A screen of crystals of the CdI2 type by lattice parameter a

To find a crystal with a lattice parameter a of 3.84 Å, within 0.02 Å, candidates from a set of 9 crystals of the CdI2 type are calculated one by one. The calculations use rVV10 in the unnamed code.

The table below lists the mean atomic mass of each candidate, which was known before the search began.

```
candidate  mean atomic mass (u)
PtSe2                     117.7
VS2                        38.4
TaSe2                     113.0
FeCl2                      42.2
HfSe2                     112.1
ZrTe2                     115.5
FeBr2                      71.9
CdI2                      122.1
PdSe2                      88.1
```

For crystals of the CdI2 type, the mean atomic mass and the lattice parameter a have mostly risen together in earlier results. Those with a higher mean atomic mass tend to have a larger lattice parameter a, and this guides the choice. First, CdI2 is calculated. Its lattice parameter a is 4.31 Å. That is above the target. The next candidate therefore has a lower mean atomic mass: FeBr2, at 71.9 u, which gives 3.75 Å. A linear estimate from the last two results places the target near a mean atomic mass of 80.0 u. The closest remaining candidate is PdSe2, at 88.1 u. It gives 3.83 Å. At 3.83 Å, the value for PdSe2 is close enough to 3.84 Å, and the search stops after three runs.